Task: find which of 12 crystals of space group Immm has a density of 6.583 g/cm³, within 0.300 g/cm³. Density calculated one candidate at a time with PET-OMAD-S in UPET 0.3.1. Listed below: candidates and mean atomic mass (known beforehand).

| candidate | mean atomic mass (u) |
|---|---|
| ZrTi4N5 | 35 |
| ZrHf4N5 | 88 |
| Sc2AlN3 | 26 |
| NbAl2C3 | 30 |
| ZnPb2TeSe2 | 128 |
| HfTa6C7 | 96 |
| La3Ti2N3O4 | 52 |
| Hf2TiN3 | 74 |
| Ca2MgPd2 | 63 |
| YIn2N3 | 60 |
| ZrHf2TiO8 | 52 |
| ZrHf2Nb2N5 | 70 |

Guide for the search: in earlier results for crystals of space group Immm, density mostly rises with mean atomic mass, a higher mean atomic mass going with a higher density. The first candidate, ZnPb2TeSe2, gives 8.089 g/cm³. Above target. The next candidate, HfTa6C7, has a lower mean atomic mass of 96 u and returns 14.416 g/cm³. Away from the target with HfTa6C7, contrary to what mean atomic mass suggested. Continuing the search. Since the value lies above the target, Sc2AlN3 is chosen next for its lower mean atomic mass of 26 u. It yields 4.284 g/cm³. From the last two results, linearly, target at mean atomic mass ≈ 42 u. ZrTi4N5 comes closest with 35 u and gives 5.960 g/cm³. To bring the result up, La3Ti2N3O4 is calculated next, with a higher mean atomic mass of 52 u. It gives 6.501 g/cm³. That meets the target of 6.583 g/cm³, so this crystal is the one looked for. Stopped after five runs.